**The strain along [1-100] under uniaxial stress required for a chosen volume per atom in TaWTe2Se2 (P-6m2)**

The volume per atom of TaWTe2Se2 (P-6m2) depends on the strain along [1-100] under uniaxial stress. We seek the setting that gives 23.40 Å³, within 0.02 Å³, using calculations with rev-vdW-DF2 in VASP. The search is restricted to the settings at which runs can be performed, namely -3, -2, -1 and 0 %.

A first calculation at -1 % gives a value of 23.52 Å³.

As the value found so far is too high and stretching a crystal usually gives it more volume, the search continues with -2 %. The result at this setting is 23.39 Å³. This value is close enough to 23.40 Å³, and the search is complete after two runs.